At what biaxial strain in the (010) plane does the volume per atom of MgZnO2 (Pm) come to 12.05 Å³, within 0.03 Å³? The runs below, done with PET-OMat-S in UPET, answer this. I should say that runs are possible at -2, -1, 0, +1 and +2 % and at nothing in between.

I started at 0 %, which gave 12.31 Å³.

Up to now the value is too high. It is known that stretching a crystal usually gives it more volume. Following that, the search moves on to -2 %, where the result is 12.07 Å³.

With 12.07 Å³ at -2 %, the target is met. In all, this took two runs.